This memo tracks a search: for CdHgTeS (P3m1), what biaxial strain in the (0001) plane brings the in-plane stress to -0.918 GPa within 0.200 GPa? Each run uses r2SCAN+rVV10 in VASP. We can run the calculations at -2, -1, +1 and +2 % and at no other settings.

Our first run is at +2 %. It comes out at 1.453 GPa. So far the result is too high. We know that more stretching needs more tensile stress, so that points to +1 % as the next setting. It gives 0.747 GPa. The straight line through the two most recent runs hits the target around -1.4 %. At -1 %, the nearest available setting, we get -0.783 GPa. Good enough: it is inside the tolerance band around -0.918 GPa, so no further runs are needed.